Which of 14 crystals of four elements has a maximum zone-centre phonon frequency without LO shift of 1079.90 cm⁻¹, within 20.00 cm⁻¹? The maximum zone-centre phonon frequency without LO shift is calculated with MACE-MPA-0 in MACE, one candidate at a time.

From earlier calculations, the volume per atom is known for each candidate. The values are:

| candidate | structure | volume per atom (Å³) |
|---|---|---|
| Nb4Mo2C3N3 | P3m1 | 10.8 |
| YScBN3 | Imm2 | 11.8 |
| Mg2HfTiO6 | Pmm2 | 14.2 |
| Na3Ag3Au2Se4 | Cm | 27.0 |
| La2YAl3O9 | P4/mmm | 10.8 |
| Ba2Au3Bi3O8 | R32 | 17.8 |
| SrHfTi2O6 | R32 | 11.8 |
| Li4In2CoAu | R3m | 16.3 |
| ScInB4N6 | P3m1 | 8.6 |
| CaLa2SnO6 | P2_1/c | 14.6 |
| BaCaHg2O4 | P4/mmm | 17.1 |
| Ni3Sn2IN | R3m | 17.4 |
| Zr2HfSnO8 | P-4m2 | 11.7 |
| K2TaSbO6 | Fm-3m | 13.0 |

Previous results on crystals of four elements indicate that the maximum zone-centre phonon frequency without LO shift is mostly lower when the volume per atom is larger. This trend directs the search.

Run 1: Zr2HfSnO8, with a maximum zone-centre phonon frequency without LO shift of 640.31 cm⁻¹. Too low. A crystal with a smaller volume per atom is chosen, Nb4Mo2C3N3 (10.8 Å³), and gives 543.78 cm⁻¹. With Nb4Mo2C3N3, the value moved away from the target instead of toward it. The volume per atom is only a rough guide. The search proceeds. Since the value is below the target, the search moves to a smaller volume per atom. ScInB4N6, at 8.6 Å³, yields 1085.17 cm⁻¹. This matches 1079.90 cm⁻¹ within the tolerance. The search ends here.